In this example we have 8 sheets that contain antimony and want to find one whose ionisation energy is 4.6 eV, within 0.1 eV. The ionisation energy is calculated for one candidate at a time, using PBE+D3(BJ) in PySCF.

Before we start, it helps to look at what earlier calculations tell us. The following table gives the band gap for each candidate.

| candidate | form | band gap (eV) |
|---|---|---|
| BiSb3Te4Se2 | single layer | 0.730 |
| Bi5SbTe9 | single layer | 0.960 |
| Sb2Se3 | single layer | 0.598 |
| Bi2Sb2Te5Se | 2 layers | 0.415 |
| Sb2TeSe2 | 2 layers | 0.407 |
| Bi2Sb4Te6Se3 | single layer | 0.800 |
| Sb2Te3 | 3 layers | 0.284 |
| SbBrO | 2 layers | 1.548 |

For sheets that contain antimony, earlier results suggest that a larger band gap usually goes together with a higher ionisation energy. This gives us a useful hint about which candidate to try next.

The first candidate is Bi2Sb4Te6Se3, and the calculation gives an ionisation energy of 5.1 eV. Since the result is too high, the next candidate should have a smaller band gap. Sb2Se3, at 0.598 eV, gives 5.5 eV. Contrary to the rule, Sb2Se3 takes us further from the target. Clearly the band gap alone does not decide the outcome, so we carry on. Since the result is too high, the next candidate should have a smaller band gap. Sb2Te3, at 0.284 eV, gives 4.6 eV. With this result we have found the crystal we were after, and no further calculations are needed. In total, the search for 4.6 eV took three runs.